**Finding the share of P replaced by Sb that gives InP (zinc blende) a wanted mean nearest-neighbour distance**

Our aim is to tune the share of P replaced by Sb until the mean nearest-neighbour distance of InP (zinc blende) equals 2.6906 Å within 0.0100 Å, with every step computed using PET-MAD-S 1.6 in UPET. Runs can be made at 0, 25, 50, 75 and 100 %, but not at values in between or beyond these.

We begin at 0 %, where the calculation yields 2.5564 Å. With the first setting at the end of the range giving a value that is too low, there is only one direction left in which to look. The search therefore continues with 50 %, which yields 2.6496 Å.

A linear estimate from the last two runs places the target at roughly 72 %, so the next run is at the nearest available setting, 75 %. It gives 2.6909 Å. Since this is within the tolerance, no further runs are needed, and the search ends after three runs.